Selection of a crystal from crystals that contain scandium by its maximum zone-centre phonon frequency without LO shift

Which of 11 crystals that contain scandium has a maximum zone-centre phonon frequency without LO shift of 202 cm⁻¹, within 20 cm⁻¹? The maximum zone-centre phonon frequency without LO shift is calculated for one candidate at a time, with PET-MAD-S 1.6 in UPET.

The candidates are listed below together with their known mean atomic mass.

| candidate | mean atomic mass (u) |
|---|---|
| Sc3AlGa2N6 (C2/m) | 32.1 |
| YSc2N3 (P4/mmm) | 36.8 |
| Sc2Br3Cl3 (Pm) | 54.5 |
| ScGeSbTe4 (I-4m2) | 107.1 |
| YSc2As3 (P4/mmm) | 67.3 |
| ScBSe3 (R-3c) | 58.5 |
| ScP2S4Br (P4/mmm) | 39.4 |
| Sc3InN4 (Pm-3m) | 38.2 |
| YSc6InN8 (C2/m) | 36.6 |
| Y3ScP4 (Pm-3m) | 54.4 |
| Sc3Al2BN6 (Amm2) | 23.6 |

Earlier results for crystals that contain scandium show that those with a higher mean atomic mass mostly have a lower maximum zone-centre phonon frequency without LO shift. This was used to guide the choice of candidates.

Sc3InN4 is calculated first. A maximum zone-centre phonon frequency without LO shift of 528 cm⁻¹ is obtained.

With the result too high, YSc2As3 is taken next, as its mean atomic mass of 67.3 u is higher. It gives 258 cm⁻¹.

A crystal with a higher mean atomic mass is required, as the last value is too high. ScGeSbTe4, whose mean atomic mass is 107.1 u, yields 191 cm⁻¹.

The target of 202 cm⁻¹ is matched within the tolerance by this crystal, and the search was closed after three runs.